I sought the pressure at which the volume per atom of InCu2 (P6_3/mmc) reaches 13.87 Å³ within 0.04 Å³, using PBEsol calculations in GPAW 26.7.0. Calculations can be carried out only at the following settings: 0, 2.5, 5 and 7.5 GPa.

My first run used 0 GPa and gave a value of 14.67 Å³. It is known that pressure lowers the volume per atom. As my value so far was too high, I moved to 5 GPa, where the calculation gave 14.12 Å³.

A straight line through the last two runs reaches the target at about 7.3 GPa. The nearest available setting is 7.5 GPa, which gave 13.89 Å³. This is close enough to 13.87 Å³ to fall within the tolerance, so no further runs were needed.

The table below lists all the runs described above in the order in which I carried them out.

\begin{tabular}{lr}
\hline
pressure (GPa) & volume per atom (Å³) \\
\hline
0 & 14.67 \\
5 & 14.12 \\
7.5 & 13.89 \\
\hline
\end{tabular}